Which of 11 crystals of space group Pmm2 has a minimum direct gap of 1.97 eV, within 0.10 eV? We calculate the minimum direct gap with LDA in VASP, one candidate at a time.

Earlier calculations give the formation energy of each candidate:

| candidate | formation energy (eV/atom) |
|---|---|
| AlGa3SbP3 | −0.311 |
| BeCdSeS | −0.725 |
| KLaHf2O6 | −3.703 |
| AlTlAsP | −0.155 |
| Ga4AsP3 | −0.385 |
| ZrHfPb2O6 | −2.871 |
| KScTi2O6 | −3.356 |
| KLaZr2O6 | −3.599 |
| ZrHf2GeO8 | −3.334 |
| KLaTi2O6 | −3.497 |
| Cs2MgPbBr6 | −1.702 |

Earlier results for crystals of space group Pmm2 show that those with a higher formation energy mostly have a smaller minimum direct gap. We use this to guide the choice. First we calculate ZrHfPb2O6, which gives a minimum direct gap of 2.49 eV. We need a lower value, so we choose Cs2MgPbBr6, with a higher formation energy of −1.702 eV/atom. Its result is 1.97 eV. With this crystal the search is complete after two runs, since it is the one we are looking for.